For NbB2 (P6/mmm), we look for the pressure that gives a density of 6.857 g/cm³ (within 0.010 g/cm³). Calculations with PBE in CP2K 2026.2 will tell us. The available settings are 0, 2.5, 5 and 10 GPa. No values in between can be computed here.

We begin with a run at 0 GPa. It returns 6.792 g/cm³.

We are too low at the moment. Recall that pressure raises the density. This points us to 5 GPa, which gives 6.908 g/cm³.

A linear estimate from the last two runs puts the target near 2.8 GPa. We take the closest setting we have, 2.5 GPa. The result is 6.851 g/cm³.

This is close enough to the target of 6.857 g/cm³. We stop here.